Task: find the biaxial strain in the (001) plane at which the in-plane stress of Si3GeSnPbN8 (Pm) reaches -2.27 GPa, within 0.50 GPa. Each run calculates the in-plane stress with PBE in VASP 6.6.1. Calculations can be run at -2, -1, +1 and +2 % and at no other settings.

The first run, at +2 %, gives 4.06 GPa. The current value is too high. Since more stretching needs more tensile stress, the next run uses +1 %, which gives 2.09 GPa.

The linear estimate from the last two runs is about -1.2 %. The next run uses the nearest available setting, -1 %, and gives -2.34 GPa. With this result inside the tolerance, the search for -2.27 GPa is complete.